For BAs (zinc blende), we want the biaxial strain in the plane normal to [001] at which its volume per atom equals 14.22 Å³ within 0.04 Å³. Runs with PBEsol in the unnamed code settle this. Calculations were possible only at 0, +3.43, +3.96 and +4.07 %.

Our first run is at 0 %, and it comes out at 13.55 Å³. The value so far is too low. Since stretching a crystal usually gives it more volume, the next setting should lie on the side that corrects this, so we try +3.96 %, which gives 14.34 Å³.

The straight line through the last two points meets the target at roughly +3.36 %. At +3.43 %, the closest available setting, the result is 14.23 Å³. The result is within the tolerance, so the search is complete after three runs in total.